**Which of the crystals that contain zinc has the wanted band gap**

Among 15 crystals that contain zinc, one with a band gap of 4.1 eV is sought, within 0.1 eV. The band gap comes from GLLB-SC runs in GPAW 26.7.0, one candidate after the other. The crystal structures were relaxed beforehand with PBEsol. Candidates with their known mean atomic mass:

```
candidate          mean atomic mass (u)
Zn4SeS3 (P3m1)                     54.6
Mg2ZnS3 (P-3m1)                    35.0
MgZnO2 (Pmm2)                      30.4
ZnCdF4 (Cmmm)                      42.3
Mg2ZnCdS4 (Pm)                     44.3
Zn2CdSeS2 (Imm2)                   64.4
CdZnS2 (P-4m2)                     60.5
K4ZnAs2 (R-3m)                     53.1
Zn2PI (R3m)                        72.2
MgZn5Te3S3 (P3m1)                  69.2
MgZn3S4 (P-43m)                    43.6
ZnCd2Te2Se (P3m1)                 104.1
Zn2SeS (Pmn2_1)                    60.4
ZnIn2Se4 (I-4)                     87.3
Zn6SeS5 (P3m1)                     52.6
```

Earlier results for crystals that contain zinc suggest that a higher mean atomic mass usually comes with a smaller band gap. The search uses this.

Starting with ZnCd2Te2Se gives 0.7 eV. The result falls short of the target, so a crystal with a lower mean atomic mass follows. K4ZnAs2, with 53.1 u, gives 2.7 eV. Below the target. MgZnO2 has a lower mean atomic mass, 30.4 u, and gives 4.1 eV. A match. Search finished after three runs.